### Which biaxial strain in the (0001) plane gives Al4NiPt3 (R3) the desired mean nearest-neighbour distance

The goal is a mean nearest-neighbour distance of 2.5091 Å for Al4NiPt3 (R3), within 0.0020 Å. We vary the biaxial strain in the (0001) plane and calculate with PBEsol in VASP. Calculations are available only at -2.4, -1.2, 0, +1.2 and +2.4 %.

A first run at +2.4 % yields 2.5212 Å.

Because stretching a crystal usually moves its atoms apart, a result that is too high points to +1.2 %. That setting gives 2.5141 Å.

A straight line through the last two runs reaches the target at about +0.4 %. The nearest available setting is 0 %. It gives 2.5080 Å.

The result lies within the tolerance. The search ends after three runs.

Below, the runs appear in the order in which they were carried out.

```
strain (%)	mean nearest-neighbour distance (Å)
2.4	2.5212
1.2	2.5141
0	2.5080
```